## Which biaxial strain in the (010) plane gives In3SbAs2 (Cm) the wanted density

I looked for the biaxial strain in the (010) plane that brings the density of In3SbAs2 (Cm) to 5.443 g/cm³, within 0.008 g/cm³, using r2SCAN in VASP 6.6.1 and trying one setting after another. The settings open to us are 0, +0.75, +1.5 and +2.25 %, and no other values can be run.

I started at 0 % and got 5.558 g/cm³. The value so far was too high, and since stretching a crystal usually lowers its density, the next setting had to lie on the side that corrects this. I chose +1.5 %, which gave 5.446 g/cm³. Since this lies within the tolerance, the search was complete after two runs.